## Selection of a crystal with a given maximum zone-centre phonon frequency without LO shift from a set of crystals of two elements

Calculations with PBEsol in VASP 6.6.1 are used to find, among 11 crystals of two elements, a crystal whose maximum zone-centre phonon frequency without LO shift equals 369.01 cm⁻¹ to within 20.00 cm⁻¹. Only one candidate is calculated at a time.

The candidates are listed below together with their mean nearest-neighbour distance, taken from earlier calculations.

| candidate | structure | mean nearest-neighbour distance (Å) |
|---|---|---|
| InAg | P-3m1 | 2.87 |
| Mo2N | rutile | 2.01 |
| Mg3P2 | Pn-3m | 2.59 |
| Re3Mo | Pmm2 | 2.75 |
| Y2S3 | P-3m1 | 2.70 |
| HfSe2 | rutile | 2.60 |
| BaSn2 | P-3m1 | 3.11 |
| TaMo2 | P4/mmm | 2.74 |
| AgMo3 | Cu3Au type | 2.79 |
| FeNi2 | Pmmm | 2.45 |
| AlC | P6_3/mmc | 2.01 |

For crystals of two elements, a larger mean nearest-neighbour distance has been found in earlier results to go mostly with a lower maximum zone-centre phonon frequency without LO shift, and the selection was guided accordingly.

1. The first candidate is AlC, for which a maximum zone-centre phonon frequency without LO shift of 657.30 cm⁻¹ is obtained.
2. This result is too high, so a crystal with a larger mean nearest-neighbour distance is taken next: Mg3P2, with a mean nearest-neighbour distance of 2.59 Å. It gives 382.72 cm⁻¹.

As this value lies within the tolerance of the target, the search among the crystals was concluded with this candidate.